Which of 11 crystals of four elements has a formation energy of -0.42 eV/atom, to within 0.10 eV/atom? The formation energy is calculated with PBEsol in SIESTA, one candidate at a time. The table below gives the volume per atom of each candidate, taken from earlier calculations.

| candidate | structure | volume per atom (Å³) |
|---|---|---|
| TiNbCN | R3m | 10.3 |
| ZnCdHg4Te6 | C2 | 28.8 |
| Na3TaNb2O9 | Cm | 12.3 |
| ZrHf2Si3N8 | P1 | 11.6 |
| Ni4CuAgSn2 | R3m | 13.8 |
| Ba2VInO6 | P4/mmm | 13.6 |
| Hf2V2Si3Ge | Pm | 15.3 |
| LiMgPtSn | F-43m | 16.7 |
| AgSbSO | P3m1 | 20.3 |
| Zn2SiSnO6 | R3 | 10.0 |
| In6Co2CuAu3 | P2/m | 20.0 |

Earlier results for crystals of four elements show that those with a larger volume per atom mostly have a higher formation energy. We use this to guide the choice. For the first candidate, ZnCdHg4Te6, we obtain a formation energy of -0.17 eV/atom. Too high, so a smaller volume per atom is wanted. We take AgSbSO (20.3 Å³), which yields -0.39 eV/atom. This is the crystal that meets the target of -0.42 eV/atom, and we stop after two runs.